For Ga6In2Te3Se5 (P3m1), the question is which pressure gives a lattice parameter c of 32.3038 Å within 0.0800 Å. Each run is a vdW-DF-cx calculation in SIESTA 5.4.2. The entries for this crystal cover 0, 0.5, 1 and 2 GPa and no other settings.

First run: 0 GPa, giving 33.0733 Å. The current result is too high, and pressure usually shortens the lattice parameters. The search therefore moves to 0.5 GPa. This gives 32.7083 Å. A straight line through the last two runs reaches the target at about 1.05 GPa. The nearest available setting, 1 GPa, gives 32.4732 Å. Continuing in the same direction, the run at 2 GPa gives 32.0495 Å. The target of 32.3038 Å lies between the results for 1 GPa and 2 GPa, which are neighbouring settings, but neither result is within the tolerance. The closest is 1 GPa, with 32.4732 Å. A straight line between the two results reaches the target at about 1.40 GPa.